Finding the share of S replaced by Se that gives SiS2 (I-42d) a chosen Poisson's ratio

The task: find the share of S replaced by Se at which SiS2 (I-42d) has a Poisson's ratio of 0.2011, within 0.0004. We calculate with PBE in VASP 6.6.1. We restrict the search to 0, 25, 50, 75 and 100 %, since these are the only settings at which a run is possible.

At 25 %, our first run yields 0.1973.

The value lies below the target. A single run gives no direction, so we add a second run at 75 %, which gives 0.2010. With this value inside the tolerance, the search is complete after two runs.